### Selecting among crystals that contain magnesium by effective electron mass

To find which of 11 crystals that contain magnesium has an effective electron mass of 0.236 mₑ within 0.010 mₑ, candidates are calculated singly with PBEsol in the unnamed code. Earlier calculations give the band gap for every candidate, as listed below.

```
candidate          band gap (eV)
Mg2Zn3CdO6 (P3m1)           1.32
Mg2ZnHgS4 (Cm)              1.21
MgSnPbBr6 (P312)            1.73
MgZn4Te5 (R3m)              1.27
MgZn3F8 (Immm)              4.01
Mg6Se5S (P-62m)             2.48
Mg2GaAuS4 (I-42m)           1.40
MgZnHgTe3 (C222)            0.71
MgZn3Si4N8 (P1)             3.42
MgCdSeS (Pmm2)              1.58
MgGa2SnN4 (Pm)              0.88
```

Earlier data on crystals that contain magnesium show that the effective electron mass is mostly larger where the band gap is larger. This holds for crystals that contain magnesium and directs the search. The search starts with MgSnPbBr6, which gives 0.341 mₑ. Too high, so the search moves to a smaller band gap. MgGa2SnN4, with 0.88 eV, gives 0.128 mₑ. A straight line through the last two points suggests a band gap of about 1.31 eV, so Mg2Zn3CdO6, with 1.32 eV, is next. It gives 0.237 mₑ. This crystal satisfies the target, and no further candidates are needed.